Calculations with r2SCAN (VASP 6.6.1) were run on one candidate after the other to find which of 10 crystals that contain aluminium has a formation energy of -0.5560 eV/atom, with a tolerance of 0.0700 eV/atom. From earlier calculations, the mean nearest-neighbour distance is already known for every candidate. These values are collected below.

| candidate | structure | mean nearest-neighbour distance (Å) |
|---|---|---|
| AlAgTe2O8 | P2/c | 1.9086 |
| ScAl2Ga2InN6 | Cm | 1.9447 |
| Al6AsP5 | C222 | 2.3772 |
| AlGa3In2Sb6 | P3m1 | 2.6953 |
| Al2GaInSb4 | P-42m | 2.6955 |
| TaAlPt | half-Heusler | 2.6134 |
| AlCd2AgTe4 | I-42m | 2.7067 |
| TiAl8CoNi4 | P2/m | 2.4338 |
| Sc5AlN6 | P4/mmm | 2.1551 |
| Sc3AlN4 | C2/m | 2.1664 |

Earlier results for crystals that contain aluminium show that those with a larger mean nearest-neighbour distance mostly have a higher formation energy. This trend guided the choice of candidates.

1. To begin, TaAlPt is taken, giving a formation energy of -0.7893 eV/atom.
2. Since the value falls short, a candidate with a larger mean nearest-neighbour distance comes next. That is AlCd2AgTe4 (2.7067 Å), which gives -0.5008 eV/atom.

This matches -0.5560 eV/atom within the tolerance, and the search ends with this crystal.